Matching a required minimum direct gap within a set of crystals of two elements

Using LDA in VASP, the minimum direct gap is calculated for one candidate after another, in order to find which of 9 crystals of two elements reaches 1.3 eV within 0.1 eV. Prior to the calculations, each crystal structure had been relaxed with PBEsol. The table below lists the mean atomic mass of each candidate, which is already known.

| candidate | structure | mean atomic mass (u) |
|---|---|---|
| CdTe | wurtzite | 120 |
| HgSe | P3_221 | 140 |
| CO2 | C2 | 15 |
| HgO | P3_221 | 108 |
| TiO2 | Pbca | 27 |
| TeO2 | P4_12_12 | 53 |
| HgTe | P3_221 | 164 |
| HgS | P3_221 | 116 |
| Lu2O3 | P-3m1 | 80 |

The choice is guided by earlier results for crystals of two elements: where the mean atomic mass is higher, the minimum direct gap mostly takes a smaller value.

Starting with HgSe, the calculated minimum direct gap is 0.6 eV. To raise the result, the search moves to a lower mean atomic mass: CdTe, with 120 u, gives 0.6 eV. The result lies below the target. The next choice is therefore HgO, whose mean atomic mass of 108 u is lower. Its result is 1.5 eV. A straight line through the last two results puts the target at a mean atomic mass of about 111 u. Of the crystals left, HgS comes nearest, with 116 u. It gives 1.2 eV. The result matches the target of 1.3 eV within the tolerance, so this crystal is the one looked for, found after four runs.